The task is to find the biaxial strain in the (001) plane at which the band gap of SnSeS (P1) reaches 1.36 eV, to within 0.01 eV. Calculations with HSEsol in VASP are used to answer it. The geometries used here are those obtained from an earlier relaxation with PBE+D3(BJ). Runs are limited to -0.5, 0, +0.5 and +1 %, and no intermediate settings are available.

Starting at +1 %, the value obtained is 1.27 eV.

The first result, taken at the end of the range, falls short of the target. That leaves settings on one side only, and 0 % is tried next, giving 1.36 eV.

That is close enough to the target, and the search stops at this point.